To find a crystal with a band gap of 0.891 eV (tolerance 0.080 eV) among 12 crystals that contain magnesium, we calculated candidates individually with PBE in FLEUR. Each structure had been relaxed with PBEsol before the present calculations.

The mean atomic mass of each candidate is already known and listed below.

| candidate | mean atomic mass (u) |
|---|---|
| Mg2PBr (P-6m2) | 39.9 |
| MgSb2 (P2_1/m) | 89.3 |
| NaMgF3 (Pnma) | 20.9 |
| Mg3As2 (P-3m1) | 44.6 |
| SrMgInAg (I4/mmm) | 83.7 |
| MgSnPbBr6 (P312) | 92.2 |
| MgBi (WC type) | 116.6 |
| Mg3AsH3 (Pm-3m) | 21.6 |
| Mg3Zn2S5 (Immm) | 36.4 |
| LiMgIn2 (F-43m) | 65.2 |
| MgAg2 (Immm) | 80.0 |
| MgSc2S4 (spinel) | 34.6 |

Among crystals that contain magnesium, a higher mean atomic mass has mostly gone with a smaller band gap in earlier results. The search was guided by this relation. Starting with MgAg2, we obtain a band gap of 0.000 eV. Next, LiMgIn2 was chosen for its lower mean atomic mass of 65.2 u, since the previous value was too low. It yields 0.000 eV. Being too low, the value calls for a lower mean atomic mass. For Mg3As2, with 44.6 u, the result is 0.947 eV. With this result within the tolerance, the crystal meets the target of 0.891 eV, and no further candidates were examined.